Screening crystals of space group P4/mmm for a crystal with a given formation energy

We want to find, among 13 crystals of space group P4/mmm, one whose formation energy is −0.3869 eV/atom to within 0.0500 eV/atom. Each candidate is calculated in turn with PBE in VASP.

Earlier calculations give the mean nearest-neighbour distance for every candidate, as listed in the following table.

| candidate | mean nearest-neighbour distance (Å) |
|---|---|
| Ca2CuAsO4 | 2.13 |
| In2CdSiO6 | 2.03 |
| ZrCoSi2 | 2.72 |
| LaPb2BiO6 | 2.36 |
| SnSb | 3.08 |
| Mn6GeSnC2 | 2.07 |
| AlCu2Rh | 2.56 |
| SbBrO2 | 2.15 |
| Mn2CoPd | 2.56 |
| TiW | 2.66 |
| CrFe2CoNi8 | 2.49 |
| Cu6AuSn | 2.69 |
| LuYSn6 | 3.31 |

Since earlier results for crystals of space group P4/mmm show that a larger mean nearest-neighbour distance mostly goes with a higher formation energy, this trend serves as a guide in the search. The first candidate is Ca2CuAsO4, and its formation energy comes out as −1.7431 eV/atom. The value lies below the target, so the next candidate should have a larger mean nearest-neighbour distance. We choose SnSb (3.08 Å) and obtain 0.0190 eV/atom. The last two results, taken along a straight line, point to a mean nearest-neighbour distance of about 2.86 Å. Among those left, ZrCoSi2 with 2.72 Å is nearest, and it gives −0.3960 eV/atom. It matches the target of −0.3869 eV/atom, and the search stops with this crystal.